To identify the pressure giving a change in volume per atom of −7.29 % (tolerance 0.70 %) for AsCl5 (C2/m), we performed HSE06+D3 calculations in VASP at several settings. Runs are available at 0.5, 1, 1.5 and 2 GPa and at no other settings.

Starting at 1.5 GPa, we obtain −11.46 %. The result is under the target. A second calculation at 0.5 GPa, performed to find out which direction to follow, gives −5.08 %. A straight line through the last two runs reaches the target at about 0.85 GPa. The nearest available setting is 1 GPa, which gives −8.69 %. Between the neighbouring settings 0.5 GPa and 1 GPa the result passes through the target of −7.29 %, but neither setting itself comes within the tolerance. The best available result is therefore that for 1 GPa, −8.69 %. On a linear interpolation, the target corresponds to about 0.81 GPa.

The following table gives every run mentioned above, in the sequence in which the runs were carried out.

| pressure (GPa) | change in volume (%) |
|---|---|
| 1.5 | −11.46 |
| 0.5 | −5.08 |
| 1 | −8.69 |